I want to find the share of P replaced by As at which the lattice parameter a of AlP (wurtzite) reaches 3.8875 Å, within 0.0080 Å, using PBE calculations in the unnamed code. Runs are possible at 0, 16.7, 66.7, 83.3 and 100 % and at no other setting.

Run 1 at 66.7 %: 3.9889 Å. The value is above the target. To find out which way to move, I ran 83.3 %, which gives 4.0151 Å. The linear estimate from the last two runs is about 2 %. I used 0 %, the closest setting, and got 3.8878 Å. 0 % gives 3.8878 Å and meets the target of 3.8875 Å. Total: three runs.

The table below collects the runs from this entry in the order I ran them.

| share replaced (%) | a (Å) |
|---|---|
| 66.7 | 3.9889 |
| 83.3 | 4.0151 |
| 0 | 3.8878 |